How the pressure controls the band gap of Ge6Te3Se2S (C2/m)

We seek the pressure at which Ge6Te3Se2S (C2/m) has a band gap of 0.261 eV. A deviation of 0.007 eV is accepted. The band gap is calculated with r2SCAN, using VASP. The choice of setting is limited. A run can be made at 0, 0.5, 1 and 1.5 GPa only.

At 0 GPa, the starting point, the value is 0.283 eV. The value from the first run is too high. That run used the outermost setting, so nothing lies further in that direction. We therefore turn to 1 GPa, and obtain 0.202 eV. The last two runs define a straight line. It meets the target at roughly 0.27 GPa. The closest setting available is 0.5 GPa, with a result of 0.247 eV. The settings 0 GPa and 0.5 GPa are neighbours, and the target of 0.261 eV lies between their results. Neither result is within the tolerance. The closest is 0.5 GPa, with 0.247 eV. A straight line between the two results reaches the target at about 0.31 GPa.